### A screen of oxygen vacancies by defect formation energy

The aim is to find, among 10 oxygen vacancies, a crystal with a defect formation energy of 0.32 eV within 0.06 eV. Candidates are calculated one after another with PET-OMAD-S in UPET.

For each candidate, the outward shift of the neighbours is already available from earlier calculations.

```
candidate	crystal structure	defect	mean outward shift of neighbours (Å)
CuO	P4_2/mmc	O vacancy, cell of 31 atoms	-0.14
HfO2	P2_1/c	O vacancy (4-fold site), cell of 23 atoms	0.00
Ta2O5	Cmmm	O vacancy (site 1 of 3), cell of 27 atoms	0.02
TiO2	P6_3/mmc	O vacancy (site 2 of 2), cell of 35 atoms	-0.13
SiO2	P3_221	O vacancy, cell of 26 atoms	-0.31
WO3	P2_1/c	O vacancy (site 6 of 6), cell of 31 atoms	0.20
RuO2	P4_2/mnm	O vacancy, cell of 23 atoms	-0.07
IrO2	P4_2/mnm	O vacancy, cell of 23 atoms	-0.12
Ag2O	Pn-3m	O vacancy, cell of 47 atoms	-0.36
GeO2	Pbcn	O vacancy, cell of 23 atoms	-0.06
```

Earlier results for oxygen vacancies show that those with a larger outward shift of the neighbours mostly have a higher defect formation energy. This guides the choice of candidates.

Calculating the O vacancy in SiO2 first gives a defect formation energy of 1.12 eV.

The result lies above the target. The next candidate therefore has a smaller outward shift of the neighbours: the O vacancy in Ag2O, at -0.36 Å, which gives 0.36 eV.

This crystal is the one that was looked for, and the search ends here.